Which of 9 crystals that contain lead has a minimum direct gap of 3.655 eV, to within 0.100 eV? The minimum direct gap is obtained candidate by candidate from PBE0@PBE calculations in GPAW. The calculations start from structures that had already been relaxed with LDA. The candidates and their previously known mean atomic mass are as follows.

| candidate | mean atomic mass (u) |
|---|---|
| K2WPbF12 (Cmmm) | 43.6 |
| ZrSnPb2O6 (Pmm2) | 72.0 |
| MgPbS2 (R3m) | 73.9 |
| HgPbS2 (R3m) | 118.0 |
| Pb3AsPO8 (R3m) | 65.8 |
| SrHf2PbO6 (Amm2) | 74.8 |
| LaNbPb2O6 (Pmm2) | 74.2 |
| PbBiClO2 (Cmcm) | 96.7 |
| CsPbBr3 (I4/mcm) | 116.0 |

In earlier work on crystals that contain lead, crystals with a higher mean atomic mass were mostly found to have a smaller minimum direct gap. The search uses this tendency to select candidates.

The initial calculation, for HgPbS2, yields 2.407 eV. As the result falls short of the target, the next candidate has a lower mean atomic mass. This is PbBiClO2, at 96.7 u, which gives 3.610 eV. The result matches the target of 3.655 eV within the tolerance, so this is the crystal that was looked for.